The task is to find the thickness of a film with (11-20) faces at which the mean nearest-neighbour distance of InAlN2 (P3m1) reaches 1.9311 Å, to within 0.0009 Å. Calculations with PET-OMat-S in UPET 0.3.1 are used to answer it. Calculations can only be run at the following settings: 5, 6.6, 8.3 and 9.9 Å.

A first calculation at 9.9 Å yields 1.9330 Å.

Because the first setting was at the edge of the range and its value was too high, the remaining settings all lie in one direction. 8.3 Å follows and returns 1.9307 Å. The target is met at 8.3 Å, with 1.9307 Å. The search took two runs.